## A search of crystals that contain chromium for a given shear modulus

Goal: a shear modulus of 40 GPa, within 5 GPa, among 11 crystals that contain chromium. Candidates are run singly with PET-OMat-S in UPET 0.3.1. Earlier calculations provide the following formation energies for the candidates.

| candidate | structure | formation energy (eV/atom) |
|---|---|---|
| ZrCr3B2 | P6/mmm | −0.29 |
| Cr2BiSb | P-6m2 | 0.27 |
| Cr5W2N7 | P-6m2 | −0.46 |
| CrCd2Pt2Ru | R3m | 0.35 |
| MnCrP8 | C2 | −0.33 |
| Zn2CrAl3S8 | R-3m | −0.96 |
| CrP | Pnma | −0.56 |
| CrCuAsBr | R3m | −0.02 |
| VCr2WN2 | P4mm | −0.47 |
| Ti4NbCrN6 | P-3m1 | −1.42 |
| HfCrCN | R3m | −0.77 |

Earlier results for crystals that contain chromium show that those with a higher formation energy mostly have a lower shear modulus. This guides the choice of the next candidate. The search starts with VCr2WN2: shear modulus is 155 GPa. CrCd2Pt2Ru follows, chosen for its higher formation energy of 0.35 eV/atom. Result: 19 GPa. A straight line through the last two results puts the target at a formation energy of about 0.22 eV/atom. Closest among those left is Cr2BiSb (0.27 eV/atom), which gives 37 GPa. This is close enough to 40 GPa. The crystal sought has been found after three runs.